# Screening films that contain rubidium by ionisation energy

Among 8 films that contain rubidium, the aim was an ionisation energy of 5.70 eV to within 0.20 eV. Each candidate was calculated in turn with PBEsol in VASP. The structures had been relaxed beforehand with PBE. Earlier calculations had given the band gap for every candidate, as listed below.

```json
[
  {"candidate": "Rb2SnO2(100)", "crystal structure": "P2_12_12_1", "film": "11.8 Å", "band gap (eV)": 1.965},
  {"candidate": "RbKIBr(110)", "crystal structure": "P4/mmm", "film": "14.1 Å", "band gap (eV)": 3.927},
  {"candidate": "RbCuTe(100)", "crystal structure": "P4/nmm", "film": "9.4 Å", "band gap (eV)": 0.641},
  {"candidate": "RbNaICl(110)", "crystal structure": "P4mm", "film": "12.9 Å", "band gap (eV)": 3.819},
  {"candidate": "Rb2KScH6(110)", "crystal structure": "Fm-3m", "film": "6.5 Å", "band gap (eV)": 2.866},
  {"candidate": "Rb2TeCl6(111)", "crystal structure": "Fm-3m", "film": "18.3 Å", "band gap (eV)": 2.650},
  {"candidate": "RbNaTiF6(110)", "crystal structure": "F-43m", "film": "12.0 Å", "band gap (eV)": 4.282},
  {"candidate": "Rb2SnF6(10-10)", "crystal structure": "P-3m1", "film": "21.4 Å", "band gap (eV)": 5.137}
]
```

The choice was guided by earlier results for films that contain rubidium: a larger band gap mostly went with a higher ionisation energy.

The search began with RbNaTiF6(110), at 8.32 eV. The value exceeded the target, so we moved to a smaller band gap and took Rb2SnO2(100) (1.965 eV), which gave 3.03 eV. A linear estimate from the last two results gave a band gap of about 3.134 eV. The closest remaining candidate was Rb2KScH6(110) (2.866 eV), which gave 4.40 eV. From a straight line through the two latest results, the target lay near a band gap of 3.721 eV. We took RbNaICl(110), at 3.819 eV, and obtained 5.75 eV. This was the crystal the search had been looking for, found after four runs.